Using MACE-MPA-0 in MACE, we go through 14 crystals of space group Pmmm that contain platinum one at a time, looking for a transverse speed of sound of 2.477 km/s within 0.040 km/s.

Earlier calculations give us the volume per atom of every candidate, listed below.

| candidate | volume per atom (Å³) |
|---|---|
| NiPtRu2 | 13.692 |
| Hf2GaPt | 18.204 |
| TiAlCoPt | 13.850 |
| NbAlCoPt | 14.409 |
| Hf2AlPt | 18.371 |
| MnFePdPt | 14.405 |
| CoNi2Pt | 12.310 |
| Fe5Ni4Pt | 12.004 |
| TiCoCuPt | 13.271 |
| Mn2PdPt | 15.141 |
| MnCoPdPt | 14.131 |
| MnCo3Pd2Pt2 | 13.720 |
| Fe2CoNi2Pt3 | 13.224 |
| MnFePd5Pt | 15.071 |

The choice is guided by earlier results for crystals of space group Pmmm that contain platinum, in which those with a larger volume per atom mostly have a lower transverse speed of sound. Starting with MnCo3Pd2Pt2, we get 2.526 km/s. Since the result is above the target, we pick TiAlCoPt, with a larger volume per atom of 13.850 Å³. Result: 2.527 km/s. The rule of thumb fails for TiAlCoPt, whose result moves away from the target. The volume per atom is not everything, so the search goes on. Since the result is above the target, we pick MnCoPdPt, with a larger volume per atom of 14.131 Å³. Result: 2.570 km/s. For MnCoPdPt, the value went the wrong way despite the rule of thumb. Clearly the volume per atom does not decide everything, and the search continues. Since the result is above the target, we pick MnFePdPt, with a larger volume per atom of 14.405 Å³. Result: 2.457 km/s. That does it: MnFePdPt gives 2.457 km/s, within tolerance, after four runs.